Task: set the strain along [0001] under uniaxial stress so that the minimum direct gap of Al8Sb3As3P2 (P3m1) is 0.563 eV, within 0.009 eV. Method: r2SCAN. Program: GPAW 26.7.0. Runs are possible only at -2.4, -1.2, 0, +1.2 and +2.4 %.

Start at 0 %. The run gives 0.588 eV.
The value is too high. One run does not show the direction. A second run at +2.4 % gives 0.665 eV.
A straight line through the last two runs reaches the target at about -0.8 %. The nearest available setting is -1.2 %. It gives 0.541 eV.
The search ends without a match. The target 0.563 eV lies between the results for -1.2 % and 0 %. These are neighbouring settings. Both results miss the tolerance. Setting -1.2 % comes closest, at 0.541 eV. Linear interpolation gives about -0.6 %.